Using HSE06 in VASP, we calculate the electron affinity of 11 films that contain phosphorus one by one until a value of 4.37 eV, within 0.04 eV, is found. The crystal structures had been relaxed with PBEsol before these calculations.

Values of band gap for all candidates, known from earlier calculations, are collected in the table below.

```
candidate         crystal structure                    film  band gap (eV)
GaIn2As2P(11-20)               P3m1                   8.3 Å            1.8
Al4AsP3(010)                     Cm                   9.8 Å            1.6
AlGaSbP(11-20)                 P3m1                   4.1 Å            2.3
AlGa2In2P5(010)                Imm2                   6.0 Å            0.8
B2PN(11-20)                     R3m                   8.7 Å            1.1
In4BiSbP2(11-20)                  –  9 Å, Bi at the surface            1.5
In2AsP(11-20)                   R3m                   8.4 Å            1.8
GaIn4As4P(100)                I-4m2                   8.4 Å            1.6
BiP(11-20)                      R3m                  12.2 Å            0.5
Al2PN(11-20)                    R3m                   3.5 Å            3.6
AlBP2(11-20)                    R3m                   8.8 Å            1.2
```

Earlier results for films that contain phosphorus show that those with a larger band gap mostly have a smaller electron affinity. This guides the choice of candidates.

We start with GaIn2As2P(11-20), which gives 3.62 eV. The value is too low. We therefore turn to AlGa2In2P5(010), whose band gap is smaller at 0.8 eV, and obtain 4.78 eV. A straight line through the two most recent results meets the target at a band gap near 1.2 eV. The nearest remaining candidate, AlBP2(11-20) with 1.2 eV, gives 4.35 eV. The search is thus complete after three runs, with this crystal as the result.